We searched among 9 crystals of four elements for one with an effective electron mass of 0.353 mₑ, within 0.010 mₑ, calculating the effective electron mass of one candidate at a time with PBEsol in VASP. The table below lists the band gap of each candidate, taken from earlier calculations.

```
candidate   structure  band gap (eV)
Mg2ZrTiO6        I4/m            2.5
Sc2Al2InN5       C2/m            1.7
LaYGa2O6          R32            3.8
CaLiAlF6        P-31c            7.8
Rb4CuIrC4       P-3m1            0.7
BaCaMg4P4        P2/m            1.1
V2ZnCdO7         C2/m            2.1
HfSi2SnO8        Cmmm            2.8
GaIn5As2P4         P1            0.4
```

The choice was guided by earlier results for crystals of four elements: among them, a larger band gap mostly came with a larger effective electron mass.

Starting with LaYGa2O6, we found an effective electron mass of 0.512 mₑ. Being too high, the result led to the choice of HfSi2SnO8, a crystal with a smaller band gap of 2.8 eV, which yielded 0.381 mₑ. Drawing a straight line through the last two results, we estimated that the target lay at a band gap of about 2.6 eV. The closest remaining candidate was Mg2ZrTiO6 (2.5 eV), which gave 0.353 mₑ. The value was close enough to 0.353 mₑ, and the search stopped with this crystal.